## Finding a wanted density among crystals that contain carbon

Which of 12 crystals that contain carbon has a density of 5.9 g/cm³, within 0.3 g/cm³? Each candidate is calculated in turn. The calculations use PET-OMAD-S in UPET 0.3.1. The table below gives the known mean atomic mass of each candidate.

```
candidate           mean atomic mass (u)
Hf2TaNbC4 (P4mm)                   84.86
ZrSi4C5 (P3m1)                     26.36
SrTe2C2N2 (C2/c)                   56.41
TiTa2C3 (P-3m1)                    74.30
TaNb3C2N2 (I4/mmm)                 63.96
TiSiC2 (P-4m2)                     24.99
HfTaC2 (P4/mmm)                    95.87
YNiC2 (Amm2)                       42.91
TaNbC2 (Ama2)                      74.47
CO2 (P2_1/c)                       14.67
MoSi7C8 (R3m)                      24.29
Si2Ge3SnC6 (Cm)                    38.74
```

Among crystals that contain carbon, a higher mean atomic mass mostly goes with a higher density. Earlier results show this. The choice of candidate follows from it.

First candidate: TaNbC2. The calculation gives 10.9 g/cm³. Too high. The next pick is Si2Ge3SnC6, whose mean atomic mass is lower, at 38.74 u. The result is 5.4 g/cm³. A linear estimate from the last two results points to a mean atomic mass near 41.99 u. The closest candidate left is YNiC2, with 42.91 u. Its result is 6.0 g/cm³. It matches the target of 5.9 g/cm³. The search stops after three runs.